The question here is which biaxial strain in the (0001) plane gives WS2 (P6_3/mmc) a volume per atom of 17.218 Å³, to within 0.020 Å³. Calculations with GFN1-xTB, run in tblite, are used to answer it. We can perform runs at -0.5, 0, +0.5 and +1 %, but at no other settings.

Starting at 0 %, the result is 17.075 Å³.

The value so far is too low. Since stretching a crystal usually gives it more volume, the next run moves to +1 %, which gives 17.357 Å³.

A straight line through the last two runs reaches the target at about +0.51 %. The nearest available setting is +0.5 %, which gives 17.217 Å³.

This value satisfies the tolerance, so the protocol stops at this point.